Search for the strain along [11-20] under uniaxial stress at which ScAl2InO6 (P-3m1) reaches a target uniaxial stress

For ScAl2InO6 (P-3m1), the strain along [11-20] under uniaxial stress is varied until the uniaxial stress comes within 0.40 GPa of 1.89 GPa, with each setting calculated in VASP at the PBEsol level. No setting other than -2, -1, +1 and +2 % can be used in a run.

Starting at +2 %, the first result is 4.10 GPa.
The value obtained so far is too high. Since more stretching needs more tensile stress, the next run is made with +1 %, which gives 2.12 GPa.
This result is accepted as within the tolerance, and the search is concluded.